## A target volume per atom among crystals of two elements

The question here is which of 16 crystals of two elements has a volume per atom of 14.89 Å³, within 0.90 Å³. The volume per atom is calculated for one candidate at a time with PBE in VASP.

For all candidates the mean atomic mass is known in advance, as the following table shows.

| candidate | mean atomic mass (u) |
|---|---|
| VHg (rock salt) | 126 |
| Ru3B2 (P6_3/mmc) | 65 |
| MoCl (R-3m) | 66 |
| Si5O (F-43m) | 26 |
| Ag2As (R-3m) | 97 |
| GeI (rock salt) | 100 |
| Be2B3 (Cmm2) | 10 |
| Ti2O (Pn-3m) | 37 |
| TaAs (CsCl type) | 128 |
| Pb4H (P6/mmm) | 166 |
| Hf6F (P-31m) | 156 |
| Li4Si (Im-3m) | 11 |
| Ho2O (Fddd) | 115 |
| LiBe2 (P1) | 8 |
| WGe (P4/nmm) | 128 |
| Li5Ru2 (P6/mmm) | 34 |

For crystals of two elements, a higher mean atomic mass has mostly been found together with a larger volume per atom in earlier results. The search uses this to decide which candidate to calculate next.

Starting the search, TaAs is calculated first and gives 16.68 Å³.

With the last result too high, Ho2O is chosen next for its lower mean atomic mass of 115 u. Its calculation gives 19.70 Å³.

The result for Ho2O moved away from the target, against the rule of thumb, which shows that mean atomic mass is not all that matters. The search continues. Since the result lies above the target, a crystal with a lower mean atomic mass is taken next: MoCl, at 66 u, which gives 18.98 Å³.

Since the result lies above the target, a crystal with a lower mean atomic mass is taken next: Li5Ru2, at 34 u, which gives 18.53 Å³.

With the last result too high, LiBe2 is chosen next for its lower mean atomic mass of 8 u. Its calculation gives 9.38 Å³.

The linear estimate from the last two results is a mean atomic mass of about 24 u. Among those left, Si5O lies closest (26 u) and gives 14.51 Å³.

This crystal is therefore the one the search was looking for, and the search ends after six runs.